Finding a target density among crystals that contain sulfur

Using PBE in VASP 6.6.1, we calculate the density of 11 crystals that contain sulfur one by one until a value of 2.656 g/cm³, within 0.200 g/cm³, is found.

As a guide, the following table lists the known mean atomic mass of each candidate.

| candidate | mean atomic mass (u) |
|---|---|
| Ge3S (Pm-3n) | 62.5 |
| CdS (Immm) | 72.2 |
| BeSn2S3 (Amm2) | 57.1 |
| Mg3CdS4 (Pm-3m) | 39.2 |
| MgBe2S3 (P-3m1) | 23.1 |
| MgS (P3m1) | 28.2 |
| CrSiS (P3m1) | 37.4 |
| YAuS2 (P4/mmm) | 87.5 |
| Ho4S (I4_1/amd) | 138.4 |
| LiW6S (Fm-3m) | 142.8 |
| MgCd2SeS2 (P-6m2) | 65.4 |

The search is guided by a trend seen in earlier results for crystals that contain sulfur, namely that those with a higher mean atomic mass mostly also have a higher density.

Starting with BeSn2S3, we obtain a density of 4.209 g/cm³.

To bring the value down, the next candidate is Mg3CdS4, with a lower mean atomic mass, namely 39.2 u. Its result is 3.471 g/cm³.

The result lies above the target, and we therefore turn to a crystal with a lower mean atomic mass: MgBe2S3, whose mean atomic mass is 23.1 u. It gives 2.713 g/cm³.

With this value inside the tolerance, the search is complete after three runs, and this crystal is the one sought.